Which of 14 indium-doped crystals has a change in volume per atom of 3.380 %, within 0.100 %? The change in volume per atom is calculated with LDA in VASP, one candidate at a time. For each candidate, the distance to the site's neighbours is known from earlier work. The table collects these results.

| candidate | crystal structure | defect | mean distance to neighbours (Å) |
|---|---|---|---|
| Al5AgWMo | P4/mmm | In-doped, cell of 32 atoms | 2.7832 |
| GaAlP2 | Cm | In-doped, cell of 32 atoms | 2.4862 |
| Mg3Zn2O5 | C2/m | In-doped, cell of 30 atoms | 2.1947 |
| ZnBe4Pd | F-43m | In-doped, cell of 24 atoms | 2.6244 |
| AlGa2AsP2 | P3m1 | In-doped, cell of 24 atoms | 2.5123 |
| MgGa2O4 | spinel | In-doped, cell of 28 atoms | 2.0774 |
| CdHg2Te3 | C222 | In-doped, cell of 24 atoms | 2.8337 |
| Mg2SiGeO6 | R3 | In-doped, cell of 40 atoms | 2.0938 |
| ScAl2Ga3N6 | P3m1 | In-doped, cell of 36 atoms | 2.1140 |
| Al2CdS4 | spinel | In-doped, cell of 28 atoms | 2.4818 |
| Al4CuPt | I422 | In-doped, cell of 24 atoms | 3.0139 |
| HfNiSn | half-Heusler | In-doped, cell of 24 atoms | 2.6139 |
| MgZnSi2O6 | R3 | In-doped, cell of 40 atoms | 2.0947 |
| Al2O3 | R-3 | In-doped, cell of 40 atoms | 2.0874 |

Earlier results for indium-doped crystals show that those with a larger distance to the site's neighbours mostly have a smaller change in volume per atom. This guides the choice of candidate.

For In-doped HfNiSn, the first candidate, the change in volume per atom is 0.316 %.

Too low. The next candidate should have a smaller distance to the site's neighbours. In-doped Al2O3, at 2.0874 Å, gives 3.394 %.

This is the crystal that was looked for. The search took two runs.